Search over biaxial strain in the (001) plane for a target density of BaTiO3 (Amm2)

At which biaxial strain in the (001) plane does the density of BaTiO3 (Amm2) come to 5.80 g/cm³, to within 0.01 g/cm³? Calculations with PBE in VASP are used to find out. Settings other than -1, -0.5, 0, +0.5 and +1 % cannot be run.

A first calculation at 0 % yields 5.72 g/cm³.

The current result is too low. Since stretching a crystal usually lowers its density, the next run uses -1 %, on the side this indicates. It gives 5.80 g/cm³. This meets the target of 5.80 g/cm³ within the tolerance, and the search stops here.